The question here is which of 12 crystals that contain carbon has an electronic permittivity of 2.495, within 0.200. We calculate the electronic permittivity for one candidate at a time, using PBEsol in VASP 6.6.1. Earlier calculations provide the band gap of every candidate, as summarized in the following table.

| candidate | structure | band gap (eV) |
|---|---|---|
| Y2C3N6 | C2/m | 2.36 |
| KAsCO | R3m | 2.77 |
| CsLuC2O6 | C2/c | 4.30 |
| GeCS4 | I-4 | 1.61 |
| BaMgC2O6 | R-3m | 3.99 |
| KCaCO3F | P-6m2 | 4.38 |
| KLaC2O6 | Pmn2_1 | 3.85 |
| MgC2 | I4/mmm | 1.31 |
| Al4C3 | R-3m | 1.24 |
| CO2 | P3_121 | 6.08 |
| NaCO2 | P2_1/c | 3.31 |
| CO2 | P6_322 | 5.53 |

In crystals that contain carbon, as earlier results show, the electronic permittivity mostly decreases as the band gap becomes larger. This served as our guide in the search.

The first candidate is Y2C3N6, and its electronic permittivity comes out as 4.658. Too high, so we move to a larger band gap. The candidate CsLuC2O6 has 4.30 eV and gives 2.851. The next candidate is chosen with a straight line through the last two results, which meets the target at a band gap of about 4.68 eV. This is closest to KCaCO3F (4.38 eV), which gives 2.461. This is the crystal we were looking for, so the search ends here.